# Finding the share of Si replaced by C that gives Si (diamond) a chosen Debye temperature

For Si (diamond), a Debye temperature of 653.4 K is targeted, with a tolerance of 80.0 K. The share of Si replaced by C is varied, and each setting is calculated with PBEsol in VASP 6.6.1. Runs could be carried out at 0, 62.5, 75 and 100 % and at no other setting.

The first run, at 100 %, gives 2226.2 K. The first run was made at an extreme setting. Its result was too high. This left only the settings on one side as candidates. The next choice was 62.5 %, which gave 1279.5 K. The direction was correct, but the step was too short. At 0 %, the result is 625.1 K. The target was 653.4 K, and this result lies within the tolerance. The search therefore ends. Between the runs, the value 653.4 K is crossed at about 2.7 %, according to interpolation.